I want to know at what biaxial strain in the plane normal to [111] the volume per atom of InAs (zinc blende) comes to 28.30 Å³, within 0.09 Å³, and I determine this from LDA calculations run in the unnamed code. Runs are available only at -2.08, -1.67, 0, +1.67 and +2.5 %.

My first setting was 0 %, which gives 27.35 Å³. It is known that stretching a crystal usually gives it more volume. The value I have is too low, so I stepped to +2.5 % on the appropriate side and obtained 28.30 Å³. This value is acceptable, and I stopped the search.